### Share of Ga replaced by In as a means of setting the band gap of AlGaTe2 (single layer)

Calculations with PBE in the unnamed code are used to locate the share of Ga replaced by In at which the band gap of AlGaTe2 (single layer) reaches 1.69 eV to within 0.03 eV. Runs are limited to 0, 33.3, 66.7 and 100 %, and no intermediate settings are available.

We begin at 0 %, which gives 1.80 eV.

A value that is too high at the outermost setting leaves only one direction for the search. The next run therefore used 33.3 %, and the value obtained was 1.75 eV.

A linear estimate from the last two results places the target near 73 %. We therefore run at 66.7 %, the closest available setting, and obtain 1.60 eV.

None of the available settings gives a result within the tolerance of the target value. The target, 1.69 eV, lies between the results for 33.3 % and 66.7 %, which are adjacent settings. The closest result is 1.75 eV, for 33.3 %, and a straight line between the two results meets the target at about 47 %.